Our aim is a mean nearest-neighbour distance of 2.552 Å for Ga2SbAs (R3m), within 0.002 Å, by choosing the strain along [0001] under uniaxial stress. We find the right setting through MACE-MPA-0 calculations done with MACE 0.3.16. Only the following settings can be computed: -3, -1.5, 0, +1.5 and +3 %.

The first run, at 0 %, gives 2.541 Å. We know that stretching a crystal usually moves its atoms apart. With the current value too low, this points to +3 % as the next setting, and the run there gives 2.564 Å. Fitting a straight line to the last two points, we expect the target at roughly +1.4 %. The closest available choice, +1.5 %, yields 2.552 Å. With this, the target of 2.552 Å is met within the tolerance, and we stop.